## Looking through films that contain mercury for a given band gap

Among 14 films that contain mercury, I searched for one with a band gap of 1.06 eV, within 0.09 eV. The calculations used r2SCAN in the unnamed code, one candidate per run. From earlier calculations we have the mean nearest-neighbour distance for each candidate:

```
candidate           crystal structure                     film  mean nearest-neighbour distance (Å)
Au9HgSn2(100)                      C2                   13.1 Å                               2.7985
Zn4HgTe2Se3(11-20)                R3m                    6.2 Å                               2.4870
HgTe(110)                 zinc blende                    9.2 Å                               2.7683
HgZnTe2(110)                    I-42d                   13.4 Å                               2.6647
CdHg2Se2S(100)                 Cmc2_1                   19.2 Å                               2.5850
Hg2Pb3Te5(11-20)                    –  11 Å, Hg at the surface                               3.0209
Al21Ag5Hg2(11-20)                   –  10 Å, Hg at the surface                               2.7356
MgZnHgTe3(11-20)                 P3m1                   11.2 Å                               2.6942
Ga2HgSe2(010)                       –   9 Å, Se at the surface                               2.5688
BeCdHgSe3(11-20)                 P3m1                    4.1 Å                               2.3721
Zn2Cd2HgS5(11-20)                 R3m                    6.0 Å                               2.3817
ThHg2(11-20)                 P6_3/mmc                    9.7 Å                               3.0081
ZnCd2Hg2S5(010)                    Cm                    4.1 Å                               2.3804
HgSO4(100)                     Pmn2_1                   13.1 Å                               1.6098
```

Among films that contain mercury, a larger mean nearest-neighbour distance mostly goes with a smaller band gap. That is what earlier results show. It guided my choice here. The first candidate is Zn2Cd2HgS5(11-20). Its band gap comes out as 2.24 eV. The result is above the target. I moved to a crystal with a larger mean nearest-neighbour distance, Au9HgSn2(100) with 2.7985 Å. It comes out at 0.00 eV. A straight line through the last two points suggests a mean nearest-neighbour distance of about 2.6013 Å. So I took CdHg2Se2S(100), at 2.5850 Å, the closest remaining match. That gives 0.76 eV. Joining the last two results with a straight line, the target falls at a mean nearest-neighbour distance of about 2.5007 Å. Of the remaining crystals, Zn4HgTe2Se3(11-20) is closest, at 2.4870 Å. It gives 1.87 eV. The last two results, on a straight line, reach the target at a mean nearest-neighbour distance near 2.5585 Å. Among the candidates left, Ga2HgSe2(010) is nearest with 2.5688 Å. It comes out at 1.09 eV. So this is the crystal that meets 1.06 eV.